We look for the pressure at which WMoSe2S2 (P-6m2) has a maximum zone-centre phonon frequency without LO shift of 461.2 cm⁻¹, within 1.0 cm⁻¹. The runs use PBE+D3(BJ) in GPAW 26.7.0. Only the following settings are available for calculation: 0, 2, 4, 6 and 8 GPa.

Starting at 0 GPa gives 455.9 cm⁻¹.

The first run, made at the end of the available range, gave too low a value. This leaves the settings on one side only. Of these, 2 GPa is next, and it yields 461.1 cm⁻¹. The result lies within the tolerance, and the search stops here, after two runs.